For GaTlS2 (single layer), we search for the biaxial strain in its plane that gives a film height of 4.998 Å within 0.006 Å, calculating each setting with LDA in SIESTA. Keep in mind that calculations are available only at -1, 0, +1 and +2 %, so the answer has to be one of these settings.

We start at +2 % and obtain 4.927 Å.

A value that is too low at an extreme setting leaves only one direction open. Accordingly, +1 % was examined next, and it gave 4.965 Å.

The linear estimate through the last two runs is about +0.1 %. At 0 %, the nearest setting available, the result is 5.001 Å.

The target is met within the tolerance, and the search is complete.